### Dependence of the volume per atom of AlF3 (R-3c) on biaxial strain in the (0001) plane

Target: volume per atom of AlF3 (R-3c) equal to 11.64 Å³ (tolerance 0.05 Å³). Varied: biaxial strain in the (0001) plane. Method: PBEsol, VASP. Calculations are available only at -3, -1.5, 0, +1.5 and +3 %.

Starting value: 11.32 Å³ at +1.5 %. +3 % is chosen next. The value so far is too low, and stretching a crystal usually gives it more volume. The run with +3 % gives 11.61 Å³. With 11.61 Å³ at +3 %, the target of 11.64 Å³ is met after two runs.